At what share of Si replaced by Al does the lattice parameter a of Si5GeSn2 (Cm) come to 8.074 Å, within 0.008 Å? Calculations with PET-OMAD-S in UPET 0.3.1 answer this. The available settings are limited to 0, 5, 10 and 20 %.

The first calculation is done at 10 %. It comes out at 8.137 Å. That is too high, and a single run doesn't tell us which way to go, so a second run is made at 20 %. It gives 8.246 Å. A straight line through the last two runs reaches the target at about 4.2 %. The nearest setting available is 5 %, which gives 8.100 Å. From a straight line through the previous two runs, the estimate is about 2.3 %. The next run is at 0 %, as near to it as we can get, giving 8.078 Å. The result is close enough to the target, so we are done after four runs.